# Tuning the lattice parameter a of Ti2AlMoC2 (P6_3mc) by adjusting the pressure

Which pressure gives Ti2AlMoC2 (P6_3mc) a lattice parameter a of 3.056 Å, within 0.002 Å? To find out, we ran RPBE calculations in VASP at several settings. Only the settings 0, 2.5, 5 and 7.5 GPa were available for the runs.

Starting at 0 GPa, we obtain 3.070 Å. Because pressure usually shortens the lattice parameters, a result that is too high tells us which side of the range to try next. We therefore choose 5 GPa and obtain 3.042 Å. Drawing a straight line through the two most recent points gives roughly 2.5 GPa for the target. The closest setting we can use is 2.5 GPa, and it yields 3.055 Å. This is within the tolerance, and the search ends with three runs in total.